We have 13 crystals of space group P4/mmm that contain platinum and want one whose maximum atomic spin moment is 2.68 μB, give or take 0.04 μB. We calculate the maximum atomic spin moment for one candidate after another with PBEsol in GPAW 26.7.0.

Earlier calculations tell us the volume per atom of all the candidates. Let us write them down.

```
candidate   volume per atom (Å³)
Co2PtSi3                  11.730
MnFeNi5Pt                 11.476
Fe2PtOs                   12.862
LiFePt2                   13.383
Fe5CoNiPt                 11.710
Fe3Co2Pt                  11.879
Fe3Pt                     12.511
FePd6Pt                   14.371
Mn2NiPt                   13.121
Mn2Pd5Pt                  14.336
MnFe2NiPt2                12.955
Fe6PtGe                   11.937
Fe2NiPt                   12.220
```

Here the volume per atom helps us. For crystals of space group P4/mmm that contain platinum, earlier results show that a larger volume per atom mostly means a larger maximum atomic spin moment, so we pick candidates accordingly.

First up is Mn2Pd5Pt. It comes out at 3.71 μB.

Since we're above the target, we try Mn2NiPt, with its smaller volume per atom of 13.121 Å³. It gives 3.35 μB.

Too high. We move to a smaller volume per atom and take Fe2NiPt, whose volume per atom is 12.220 Å³. It gives 2.70 μB.

That matches what we want, so this crystal is our answer.